# Progress on a search of crystals that contain indium by mean nearest-neighbour distance

Using revPBE+D3 in SIESTA 5.4.2, we calculate the mean nearest-neighbour distance of 12 crystals that contain indium one at a time until we find one at 2.7508 Å, within 0.0300 Å. The following table lists the mean atomic mass of each candidate, known before the search.

\begin{tabular}{lrr}
\hline
candidate & structure & mean atomic mass (u) \\
\hline
Al2InAs3 & P3m1 & 65.6 \\
GaIn3Sb4 & P-43m & 112.7 \\
In3Sb2P & Imm2 & 103.2 \\
In4GeO8 & C2/m & 50.8 \\
GaIn2As3 & I-4m2 & 87.4 \\
AlInO3 & Cm & 38.0 \\
NaInO2 & R-3m & 42.5 \\
InSe & P-6m2 & 96.9 \\
InCuSe2 & I-42d & 84.1 \\
GaInN2 & R3m & 53.1 \\
GaIn3As4 & P-43m & 89.2 \\
Al2InBi3 & P3m1 & 132.6 \\
\hline
\end{tabular}

Within crystals that contain indium, earlier results link a higher mean atomic mass to a larger mean nearest-neighbour distance in most cases. This relation shapes the choice of candidates.

We started with GaInN2, which gives 2.0139 Å. Since the value is too low, we picked Al2InBi3, which has a higher mean atomic mass of 132.6 u. The result is 2.7946 Å. The target lies lower, so we went to a crystal with a lower mean atomic mass: GaIn3Sb4, at 112.7 u, which gives 2.7699 Å. That matches the target of 2.7508 Å within the tolerance, and the search ends after three runs.